Which of 13 crystals that contain cadmium has a formation energy of -1.6762 eV/atom, within 0.0700 eV/atom? We answer this by calculating candidates one by one with MACE-MPA-0 in MACE. The table below lists the mean nearest-neighbour distance of each candidate, taken from earlier calculations.

| candidate | structure | mean nearest-neighbour distance (Å) |
|---|---|---|
| Lu2CdS4 | spinel | 2.61 |
| AlCdCuHgSe4 | I-4 | 2.51 |
| HfCdSb2 | P3m1 | 2.86 |
| MgZn2Cd2Te5 | C2/m | 2.89 |
| Mg2CdPb | Pmm2 | 3.14 |
| CdO | R3m | 2.23 |
| Cd3Se2S | P-3m1 | 2.82 |
| MgCd4O5 | R-3m | 2.32 |
| Cd4SiGeO8 | P3m1 | 1.90 |
| Cd3HgSe2S2 | P3m1 | 2.63 |
| HfCd4SnO8 | P2/m | 2.15 |
| Mg10CdPb | P-62m | 3.15 |
| Mg2CdSe2S | Imm2 | 2.53 |

In earlier results for crystals that contain cadmium, the mean nearest-neighbour distance and the formation energy mostly rise together, those with a larger mean nearest-neighbour distance having a higher formation energy. We follow this trend in choosing.

1. Starting with HfCdSb2, we obtain -0.0054 eV/atom.
2. Since the result is too high, we move to Cd4SiGeO8, whose mean nearest-neighbour distance of 1.90 Å is smaller. Its result is -1.6919 eV/atom.

This crystal is the one we were looking for, found after two runs.